The question is at which strain along [001] under uniaxial stress the volume per atom of NiRuSiGe (P2_1) reaches 12.78 Å³, within 0.01 Å³. Calculations with r2SCAN in VASP 6.6.1 answer it. No settings other than 0, +0.75, +1.5 and +2.25 % were accessible to the calculations.

At 0 %, the first run yields 12.75 Å³. It is known that stretching a crystal usually gives it more volume. As the current value is too low, the next run uses +1.5 % and gives 12.81 Å³. A linear estimate from the last two runs puts the target near +0.75 %. The closest setting available is +0.75 %, which gives 12.78 Å³. This lies within the tolerance, and the search ends after three runs.